**Search for the strain along [110] under uniaxial stress that gives Lu2Si2O7 (Fd-3m) the wanted uniaxial stress**

Calculations with r2SCAN (VASP) were used to establish which strain along [110] under uniaxial stress brings the uniaxial stress of Lu2Si2O7 (Fd-3m) to -2.0 GPa, with a tolerance of 0.4 GPa. Only the settings -1, -0.5, +0.5 and +1 % were accessible in the calculations.

A value of 1.9 GPa is obtained in the first run, at +0.5 %.

Because more stretching needs more tensile stress, a result that is too high points to -0.5 % as the next setting. That run gives -1.9 GPa.

This lies within the tolerance, so the search ends here.